### Finding the pressure at which Sb2Te3 (R-3m) reaches a chosen mean nearest-neighbour distance

To see at which pressure Sb2Te3 (R-3m) attains a mean nearest-neighbour distance of 2.98 Å, within 0.01 Å, we run a sequence of calculations with PET-MAD-S 1.6+D3(BJ) in UPET. It is worth stating the constraint explicitly: the only settings available for runs are 0, 1, 2 and 4 GPa.

The first calculation is done at 0 GPa. It gives 3.02 Å. The value so far is too high. Since pressure usually brings the atoms closer together, the next setting should lie on the side this indicates, and so we take 1 GPa, which gives 3.01 Å. If we draw a straight line through the last two points, it meets the target near 4.0 GPa. We take 4 GPa, the closest setting we have, and obtain 2.98 Å. That lies within the tolerance of the target, so the search ends here.